Which biaxial strain in the (0001) plane gives Ba3Sc2HfO9 (P-3m1) the wanted mean nearest-neighbour distance

For Ba3Sc2HfO9 (P-3m1), we look for the biaxial strain in the (0001) plane at which the mean nearest-neighbour distance equals 2.2710 Å to within 0.0006 Å. Each run uses SevenNet-0 in SevenNet 0.13.0. The setting can take the values -1, -0.5, 0, +0.5 and +1 %, and runs at intermediate settings are not possible.

A first run at 0 % yields 2.2689 Å. The value so far is too low. Since stretching a crystal usually moves its atoms apart, the next run moves to +0.5 %. It gives 2.2708 Å. The result is close enough to 2.2710 Å, and no further runs are needed.